## Dependence of the volume per atom of TeSe (P3_221) on the biaxial strain in the (0001) plane

At what biaxial strain in the (0001) plane does the volume per atom of TeSe (P3_221) come to 28.503 Å³, within 0.060 Å³? To find out, calculations were run with PBE+D3(BJ) in VASP. Calculations are available only at the settings -1.6, -0.8, 0, +0.8 and +1.6 %.

The first run, at -0.8 %, gives 27.607 Å³. At this stage the value was too low. It is known that stretching a crystal usually gives it more volume. The search therefore turned to 0 %, and the result was 27.898 Å³. A linear estimate from the last two results places the target near +1.66 %. The closest setting that can be used is +1.6 %, and it yields 28.476 Å³. That result is within the tolerance, and the search is complete after three runs.

For reference, the runs described above are given below in the order in which they were made.

| strain (%) | volume per atom (Å³) |
|---|---|
| -0.8 | 27.607 |
| 0 | 27.898 |
| 1.6 | 28.476 |